**Screening crystals that contain gallium for a target Young's modulus**

Task: find which of 8 crystals that contain gallium has a Young's modulus of 233.7 GPa, within 6.0 GPa. The Young's modulus is calculated for one candidate at a time, with PET-MAD-S 1.6 in UPET. The candidates and their volume per atom, as found in earlier calculations, are as follows.

| candidate | volume per atom (Å³) |
|---|---|
| AlGaCu2Te4 (Pc) | 27.4 |
| Sc6GaInN8 (C2) | 11.3 |
| VGaPb2O6 (P4/mmm) | 11.7 |
| Ga2BSb3 (P3m1) | 25.1 |
| Ga5Sb4As (I-4m2) | 27.6 |
| Al5GaSbAs3P2 (Cm) | 23.1 |
| Al2Ga3As3N2 (Imm2) | 17.4 |
| GaInAg2O4 (P-3m1) | 13.3 |

For crystals that contain gallium, earlier results show a trend: those with a larger volume per atom mostly have a lower Young's modulus. The search uses this.

Ga2BSb3 is calculated first and gives 94.4 GPa. The value falls short. A crystal with a smaller volume per atom should help. GaInAg2O4, at 13.3 Å³, gives 91.7 GPa. GaInAg2O4 breaks the rule of thumb. Its result is further from the target, so the volume per atom alone is not enough. The search continues. With the result too low, Sc6GaInN8 is chosen for its smaller volume per atom of 11.3 Å³. It yields 324.5 GPa. By a straight line through the last two results, the target lies near 12.1 Å³ in volume per atom. VGaPb2O6 is closest at 11.7 Å³. It gives 237.6 GPa. This is the crystal that was looked for. The search ends after four runs.